**Finding the biaxial strain in the (100) plane at which HfO2 (C2/m) has a given strain normal to the plane**

The task is to find the biaxial strain in the (100) plane at which HfO2 (C2/m) has a strain normal to the plane of 0.75 %. A deviation of 0.20 % is allowed. Each run is a calculation with r2SCAN, done in VASP. A calculation is possible at -1.6, -0.8, +0.8 and +1.6 %, but at no other setting.

The first run is at +1.6 %. It gives −1.61 %. The value so far is too low. We know that a crystal that is stretched in a plane usually gets thinner across it. So the next setting is +0.8 %, on the side this points to. It gives −0.82 %. Draw a straight line through the last two results. It meets the target near −0.79 %. We run at −0.8 %, the closest setting. The result is 0.82 %. This is within the tolerance, so the search ends.